# Target volume per atom of MgH2 (rutile): determination of the required pressure

The pressure at which the volume per atom of MgH2 (rutile) reaches 9.33 Å³ within 0.06 Å³ is sought. It is determined by PW91 calculations with VASP 6.6.1. The settings available for runs are limited to 0, 2.5, 5 and 7.5 GPa.

At 0 GPa, a value of 10.14 Å³ is obtained. It is known that pressure lowers the volume per atom. With the current value too high, 5 GPa was therefore chosen next, and 9.30 Å³ was obtained. With this, 9.33 Å³ is matched within the tolerance after two runs, and the search is closed.